### How to tune the band gap of Nb2O5 (C2/c) through the strain along [100] under uniaxial stress

For Nb2O5 (C2/c), we want to find the strain along [100] under uniaxial stress at which the band gap comes to 2.602 eV, within 0.005 eV. We answer this with calculations using PBE in SIESTA 5.4.2. The crystal structures used here were relaxed beforehand with a different method, PBEsol. We cannot choose any setting we like here. The only ones we can run are -1.5, -1, -0.5 and 0 %.

As a starting point we choose −0.5 %, and the calculation gives 2.531 eV. The result is lower than we want, but one run cannot tell us the direction to take. We therefore make a second run at −1 %, which gives 2.567 eV. The last two runs define a straight line, and that line reaches the target near −1.49 %. The closest setting on offer is −1.5 %. It gives 2.599 eV. This is within the tolerance, so we stop. In total the search needed three runs.